For ZnS (zinc blende), we search for the biaxial strain in the (001) plane that gives a minimum direct gap of 1.936 eV, with a tolerance of 0.008 eV. The calculations use PBEsol in Quantum ESPRESSO. Runs can only be done at the following settings: -1, 0, +1 and +2 %.

Our starting point is 0 %, with a result of 2.095 eV.

Too high so far. To see which way the value moves, we try +2 % and get 1.931 eV.

That is close enough to 1.936 eV, and the search ends after two runs.

For the record, interpolation between runs gives about +1.94 % for exactly 1.936 eV.